In this example we search 11 crystals that contain tantalum for a formation energy of -1.174 eV/atom, allowing 0.100 eV/atom, and we calculate the formation energy of one candidate at a time with PBE in CP2K 2026.2.

Before starting, we list the mean nearest-neighbour distance of each candidate, which is known from earlier calculations.

```
candidate   structure  mean nearest-neighbour distance (Å)
TaNbW2S7O          Cm                                 2.27
TaVN2             P-6                                 2.04
TaAl          WC type                                 2.87
Zr2HfTaN4        P3m1                                 2.25
YTaSi2O8        I-4m2                                 1.73
Na2TaNbO6      P4/mmm                                 2.15
ZrTa3Si4         Pmm2                                 2.64
TaMo7            P2/m                                 2.74
TaNb2P3            Cm                                 2.54
TaInBiSbO8         Cm                                 2.03
Li5TaS5          C2/m                                 2.45
```

Earlier results for crystals that contain tantalum show that those with a larger mean nearest-neighbour distance mostly have a higher formation energy, and this guides our choice among the candidates.

1. For the first candidate, YTaSi2O8, the formation energy comes to -2.939 eV/atom.
2. To raise the result, a candidate with a larger mean nearest-neighbour distance is selected: Li5TaS5 (2.45 Å), giving -1.213 eV/atom.

This crystal thus meets the target of -1.174 eV/atom within the tolerance, and the search is complete after two runs.